Screening crystals that contain sodium by band gap

Which of 10 crystals that contain sodium gives a band gap of 2.1 eV? We accept results within 0.1 eV. Calculations use HSE06 in VASP, one candidate at a time.

We already have volumes per atom for all candidates from earlier calculations. They are listed below.

```
candidate             structure  volume per atom (Å³)
Na3TeF                    Pm-3m                 20.64
NaO                    P4_2/mnm                 15.23
Na2MgSnSe3S                  Cm                 28.90
NaFeSb2O6                    R3                 14.25
Na4InBH8Cl2O8             P-4m2                 11.91
NaInCd2Se4                I-42m                 29.86
Na4P3C4N                   Amm2                 22.20
Na4P3C4N                   Pmm2                 20.92
NaCdF3         cubic perovskite                 16.94
CsNa2Sb                 Heusler                 32.83
```

The choice is guided by earlier results for crystals that contain sodium. They show that a larger volume per atom mostly comes with a smaller band gap.

Candidate 1 is CsNa2Sb. It gives 1.2 eV. Too low. We move to a smaller volume per atom and try NaInCd2Se4 (29.86 Å³). The result is 1.9 eV. A straight line through the last two points hits the target near a volume per atom of 29.01 Å³. The best remaining match is Na2MgSnSe3S, at 28.90 Å³. Its result is 2.1 eV. This is the crystal the search was after. It took three runs to find it.